Finding the thickness of a film with (0001) faces that gives Ti (hcp) a target density of states near the Fermi level

This search asks at which thickness of a film with (0001) faces the density of states near the Fermi level of Ti (hcp) reaches 1.280 states/eV per atom, within 0.040 states/eV per atom. SCAN calculations in GPAW answer it. A prior relaxation with PBE provides the crystal structures for these calculations. A run is possible at 4.6, 9.3, 13.9 and 18.6 Å, and at no setting in between or beyond.

Starting at 9.3 Å, the calculation gives 1.599 states/eV per atom. The value lies above the target. A single run cannot tell the direction, so we try 4.6 Å next and obtain 1.991 states/eV per atom.

The value moves away from the target. We switch direction and run at 13.9 Å, which yields 1.371 states/eV per atom. The direction is right but the step is too small. A run further on, at 18.6 Å, gives 1.264 states/eV per atom. This lies within the tolerance, so the search stops.

The following table records all runs from this section in the order they ran.

| thickness (Å) | DOS within 0.2 eV of the Fermi level (states/eV per atom) |
|---|---|
| 9.3 | 1.599 |
| 4.6 | 1.991 |
| 13.9 | 1.371 |
| 18.6 | 1.264 |